This entry searches for the biaxial strain in the (010) plane at which the band gap of TiO2 (Pbcn) is 2.635 eV, allowing 0.002 eV. PBEsol calculations in VASP supply the values. For reference, the settings that can be run are -1, -0.5, 0, +0.5 and +1 %. Values in between cannot be computed directly.

At +0.5 % the result is 2.568 eV. That is too low. With one run it is not yet clear which way to go, so a second run is made at -0.5 %. It gives 2.628 eV. That moved toward the target without reaching it. Going further, to -1 %, gives 2.634 eV. This lies within the tolerance of the target, so the search ends here.

For reference, here are all of these runs in the order they were carried out.

```
strain (%)	band gap (eV)
0.5	2.568
-0.5	2.628
-1	2.634
```